Dependence of the density of ZrTiSe4 (P2/m) on biaxial strain in the (100) plane

The biaxial strain in the (100) plane at which ZrTiSe4 (P2/m) has a density of 5.78 g/cm³ (tolerance 0.03 g/cm³) is determined from a series of PBE+D3(BJ) calculations with VASP. Calculations are available only at -3, -1.5, 0, +1.5 and +3 %.

An initial calculation at 0 % gives 5.63 g/cm³.

It is known that stretching a crystal usually lowers its density. As the value so far is too low, the search continued with −3 %. The result was 5.90 g/cm³.

By a linear estimate from the two latest runs, the target lies at about −1.7 %. The run is made at −1.5 %, the nearest possible setting, and gives 5.76 g/cm³.

The deviation from the target 5.78 g/cm³ is within the tolerance, so the search stops here.